Search over pressure for a chosen density of InCoNi (P6_3/mmc)

Which pressure brings the density of InCoNi (P6_3/mmc) to 9.806 g/cm³, give or take 0.040 g/cm³? The answer comes from MACE-MPA-0 calculations in MACE. At present, the runs are limited to 0, 4, 8, 12 and 16 GPa.

At 0 GPa, the starting run gives 9.132 g/cm³. The value so far is too low. Since pressure raises the density, the next run uses 4 GPa, which gives 9.373 g/cm³. A linear estimate from the previous two runs gives about 11.2 GPa. Next comes 12 GPa, the nearest available setting, with 9.791 g/cm³. With the target of 9.806 g/cm³ met within the tolerance, the search ends.